### Pressure as a control parameter for the minimum optical phonon frequency of SiS2 (P3_221)

The question addressed here is the pressure needed for the minimum optical phonon frequency of SiS2 (P3_221) to reach 59.6 cm⁻¹ within 0.9 cm⁻¹. It is answered by HSE06 calculations run in the unnamed code. Calculations are available only at 0, 1.5, 3 and 4.5 GPa.

At 3 GPa, the starting point, the value is 71.7 cm⁻¹. A value above the target after one run leaves the direction open, so the next run is placed at 1.5 GPa. The result is 65.7 cm⁻¹.

A linear estimate from the last two runs places the target near 0.0 GPa. The closest setting that can be used is 0 GPa, and it yields 59.8 cm⁻¹. This meets the target 59.6 cm⁻¹ within the tolerance, and no further run is needed.

Every run mentioned above appears in the following table, ordered as the runs were carried out.

| pressure (GPa) | min. optical phonon at Γ (cm⁻¹) |
|---|---|
| 3 | 71.7 |
| 1.5 | 65.7 |
| 0 | 59.8 |